## Bulk modulus as a criterion for choosing among crystals of space group P4/mmm that contain arsenic

For 15 crystals of space group P4/mmm that contain arsenic, the bulk modulus is not yet known. The crystal that reaches 43 GPa, within 5 GPa, is located by calculating the candidates successively with MACE-MPA-0 in MACE. Earlier calculations provide the mean nearest-neighbour distance for every candidate. These values are given in the following table.

```
candidate    mean nearest-neighbour distance (Å)
RbMg4As2P                                 2.7803
Li5MoAs2N                                 2.2263
Mg4As2Te                                  2.7810
Li6BiAs                                   2.7472
K6BiAs                                    3.6127
Ba3CaAs2O                                 2.7731
NaAs                                      2.9982
ZrZn4Bi2As2                               2.7316
Ca4AsPO                                   2.5702
CsMg4As2P                                 2.8051
Ba2NbAsO6                                 2.2008
ZrZn4As2P2                                2.4924
ScPb2AsO6                                 2.1024
SrAsNO2                                   2.1122
Mg4As2Se                                  2.6871
```

The selection is guided by a trend found earlier for crystals of space group P4/mmm that contain arsenic: those with a larger mean nearest-neighbour distance tend to have a lower bulk modulus.

Ba2NbAsO6 is calculated first and gives 115 GPa. Being too high, this result points to a crystal with a larger mean nearest-neighbour distance. The choice falls on CsMg4As2P (2.8051 Å), which yields 21 GPa. On a linear estimate from the two most recent results, the target corresponds to a mean nearest-neighbour distance near 2.6637 Å. The closest remaining candidate is Mg4As2Se, at 2.6871 Å. Its result is 50 GPa. A straight line through the last two results places the target at a mean nearest-neighbour distance of about 2.7156 Å. Of the remaining candidates, ZrZn4Bi2As2 comes nearest (2.7316 Å), and it gives 50 GPa. Since the value is too high, Mg4As2Te is calculated next, its mean nearest-neighbour distance (2.7810 Å) being larger. The result is 46 GPa. For Mg4As2Te the result, 46 GPa, is within the required tolerance. The search is complete after five runs.